**Setting the density of HfPtS4 (P2/m) by adjusting the biaxial strain in the (100) plane**

This page records a search for the biaxial strain in the (100) plane at which the density of HfPtS4 (P2/m) comes to 6.75 g/cm³, with a tolerance of 0.01 g/cm³. All runs use r2SCAN+D3(BJ) in VASP. Any answer must be taken from the settings that can actually be run, which are -1.5, -0.75, 0, +0.75 and +1.5 %.

A first calculation at −1.5 % yields 6.90 g/cm³.
The value so far is too high. Since stretching a crystal usually lowers its density, the next run moves to −0.75 %, which gives 6.84 g/cm³.
The last step went the right way but not far enough, so the next run is at 0 %, further on. It gives 6.78 g/cm³.
Since the last step fell short of the target while moving the right way, we continue to +0.75 %. The result is 6.73 g/cm³.
None of the available settings is within the tolerance. The target, 6.75 g/cm³, falls between the results for 0 % and +0.75 %, and these two are neighbours. Of the two, +0.75 % is closer, with 6.73 g/cm³. Drawing a straight line between the two results gives about +0.45 % for the target.